Biaxial strain in the (001) plane needed for a given mean nearest-neighbour distance in MgZnIn4O8 (F-43m)

Which biaxial strain in the (001) plane gives MgZnIn4O8 (F-43m) a mean nearest-neighbour distance of 2.0892 Å, to within 0.0010 Å? PET-OMat-S runs in UPET 0.3.1 settle this. Only the settings -3, -2, -1 and 0 % are available for runs.

The first run, at 0 %, gives 2.0989 Å.

-1 % is chosen next, because the value is too high and stretching a crystal usually moves its atoms apart. It gives 2.0897 Å.

This matches the target of 2.0892 Å within the tolerance, so the search ends after two runs.